Question: which of 8 crystals of space group R3m that contain selenium reaches a band gap of 0.75 eV, within 0.02 eV? I answer it one calculation at a time, with HSE06 in VASP 6.6.1. The structures were relaxed beforehand with PBE+D3(BJ).

The mean atomic mass of each candidate is already known:

| candidate | mean atomic mass (u) |
|---|---|
| Bi2Sb2Te2Se3S | 118.57 |
| WSeS | 98.29 |
| MoTeSe | 100.84 |
| InSbTe2Se | 114.15 |
| Al2SeS | 41.25 |
| Sc2TeSe2 | 75.09 |
| InBiTeSe2 | 121.87 |
| BiAsTeSe2 | 113.89 |

I rely on a trend seen in earlier results for crystals of space group R3m that contain selenium: a higher mean atomic mass usually means a smaller band gap.

I begin with InSbTe2Se and get a band gap of 0.45 eV.

Below target. The next choice is WSeS, with a lower mean atomic mass of 98.29 u, giving 1.35 eV.

The last two results, joined by a straight line, point to a mean atomic mass of about 108.86 u. I pick BiAsTeSe2, at 113.89 u, and get 0.76 eV.

This crystal fits, which ends the search.